Aim: find the biaxial strain in the (0001) plane at which La4Zr3O12 (R-3) has a band gap of 4.264 eV, within 0.020 eV. The runs use SCAN in VASP 6.6.1. The geometries used here come from an earlier relaxation with PBEsol. We can run at -1, -0.5, 0, +0.5 and +1 % and at no other settings.

Starting at 0 %, the result is 4.475 eV.

That is too high, and one run does not show which way to go, so a second run is made at −1 %. It gives 4.613 eV.

Drawing a straight line through the last two points puts the target near +1.53 %. We run the nearest available setting, +1 %, and get 4.251 eV.

This meets the target of 4.264 eV to within the tolerance, and the search ends.